## Minimum direct gap among crystals that contain selenium

The target is a minimum direct gap of 1.45 eV, within 0.05 eV. The candidates are 13 crystals that contain selenium. They are calculated one after the other with PBE in Quantum ESPRESSO 7.5. We start from earlier calculations of the mean nearest-neighbour distance. The table gives it for every candidate.

| candidate | mean nearest-neighbour distance (Å) |
|---|---|
| Zn2Cd2TeSe3 (Pmm2) | 2.570 |
| Zr2HfTiSe8 (Amm2) | 2.576 |
| NaLiNb2Se6 (R3) | 2.512 |
| Pb3SeS2 (Imm2) | 2.962 |
| Ca2Zn2SeS3 (P3m1) | 2.512 |
| Zr3HfSe8 (P-42m) | 2.687 |
| GeSe (R3m) | 2.671 |
| AgSbSe2 (P3m1) | 2.636 |
| MgZn3Se4 (Pmm2) | 2.494 |
| SnPb2Se4 (Ama2) | 2.709 |
| CaLa4CdSe8 (I-4) | 2.946 |
| ZnBeSe2 (P3m1) | 2.307 |
| Pb3Se2S (P-3m1) | 3.059 |

We rely on a trend seen in crystals that contain selenium. There, the minimum direct gap is mostly smaller when the mean nearest-neighbour distance is larger. The trend applies only to crystals that contain selenium. CaLa4CdSe8 is calculated first and gives 1.28 eV. Since the result is too low, the next choice is SnPb2Se4, with a smaller mean nearest-neighbour distance of 2.709 Å. The calculation gives 1.40 eV. This is within the tolerance. The search is complete.